The aim is to find the share of Ga replaced by Sc at which AlGa3In2N6 (Cm) has a formation energy of −0.93 eV/atom to within 0.03 eV/atom. Each run is a PBEsol calculation in Quantum ESPRESSO. Only 0, 33.3, 66.7 and 100 % can be used as settings for the runs.

Starting from 33.3 % gives −0.71 eV/atom. The value is too high, but a single point gives no direction. At 100 % the result is −1.13 eV/atom. A straight line through the two latest results crosses the target at roughly 68 %. With 66.7 % as the nearest available setting, the run gives −0.92 eV/atom. With the result this close to −0.93 eV/atom, within the tolerance, no further runs are needed. The search took three runs.

Below is a list of all runs, from first to last.

```
share replaced (%)  formation energy (eV/atom)
33.3                                     −0.71
100                                      −1.13
66.7                                     −0.92
```